Calculations with PET-OMAD-S in UPET 0.3.1 are used to find out which share of Tl replaced by Cd brings the lattice parameter a of CaTl (CsCl type) to 5.41 Å, to within 0.01 Å. Calculations can only be carried out at the following settings: 0, 33.3, 66.7 and 100 %.

At 100 %, the first calculation gives 5.33 Å. Since the first result was too low and it came from the setting at the very end of the range, the search had to move in the only direction left. This led to 66.7 %, which gave 5.35 Å.

This moved in the right direction, but not by enough. A run further on, at 33.3 %, gives 5.37 Å. The change went the right way without reaching the target. Going further, to 0 %, gives 5.41 Å. This result is close enough to the target of 5.41 Å, and the search stops after four runs.